### Among crystals that contain bismuth, one crystal with the wanted minimum direct gap

This search covers 8 crystals that contain bismuth. The target is a minimum direct gap of 1.305 eV, within 0.070 eV, calculated with PBE in VASP 6.6.1 for one candidate at a time. Earlier calculations give the volume per atom of each candidate, listed below.

```
candidate           volume per atom (Å³)
Bi2SO2 (I4/mmm)                   18.196
Bi2SiO5 (Cmc2_1)                  14.547
Na2Bi2SeS3 (Imm2)                 24.774
Na2Bi2Te3Se (Imm2)                31.904
ScBi3O6 (P-3m1)                   16.540
NbBiO4 (Cmmm)                     14.454
Cs4TaBiF12 (P-3m1)                23.658
ScBiO3 (Pmm2)                     15.347
```

The choice is guided by earlier results for crystals that contain bismuth: in these, a larger volume per atom mostly accompanies a smaller minimum direct gap.

First, Cs4TaBiF12 is calculated, giving 2.825 eV. The result exceeds the target, so the search turns to a larger volume per atom. With Na2Bi2Te3Se, whose volume per atom is 31.904 Å³, the value is 0.476 eV. The value lies below the target. The next candidate has a smaller volume per atom: Na2Bi2SeS3, at 24.774 Å³, which gives 0.941 eV. The search ends here without a match. On the results so far and the rule guiding the search, the sought crystal should have a volume per atom between 23.658 Å³ and 24.774 Å³, but none of the untried candidates falls in that range. The nearest result was that of Na2Bi2SeS3, at 0.941 eV.